We sought the share of Pd replaced by Pt at which the formation energy of PdSe (P4_2/m) reaches −0.305 eV/atom, within 0.002 eV/atom, using PBEsol calculations in GPAW. Runs can be carried out only at 0, 37.5, 62.5, 87.5 and 100 %, with no intermediate settings.

A first calculation at 62.5 % gives a value of −0.295 eV/atom. This exceeds the target, so a second run at 100 % was needed to see which way to proceed, and it gives −0.276 eV/atom. According to a linear estimate from the last two runs, the target is reached at about 43 %. At 37.5 %, the closest available setting, we find −0.304 eV/atom. With this result inside the tolerance, the search stops, having taken three runs in total.